## Searching crystals that contain magnesium for a chosen volume per atom

We look for a volume per atom of 32.2 Å³, within 0.7 Å³, among 11 crystals that contain magnesium. Each candidate is calculated separately. The method is MACE-MPA-0+D3(BJ), the program MACE 0.3.16.

The mean atomic mass is already known for every candidate. The table lists it.

```
candidate          mean atomic mass (u)
Mg3AsP (P-42m)                       36
Mg3HgTe2S2 (Cm)                      74
MgIn2SiO6 (P-6m2)                    38
Mg6SiSn2 (Immm)                      46
MgCd2Te2Se (Cm)                      97
MgZn4CdO6 (Cm)                       41
MgZn4S5 (R3m)                        45
MgSiN2 (Pna2_1)                      20
MgAg2GeS4 (Ama2)                     55
MgGa2In2CdO8 (Pm)                    45
MgHfO3 (Cmcm)                        50
```

Earlier results hold a useful hint for crystals that contain magnesium. Those with a higher mean atomic mass tend to have a larger volume per atom. So the mean atomic mass guides the search. We start with MgSiN2. The result is 10.6 Å³. The result is too low. A crystal with a higher mean atomic mass should help. We choose Mg3HgTe2S2, at 74 u, and get 28.1 Å³. This is too low. So we pick a crystal with a higher mean atomic mass: MgCd2Te2Se, with 97 u. It gives 32.1 Å³. It is within the tolerance, so the search ends with this crystal.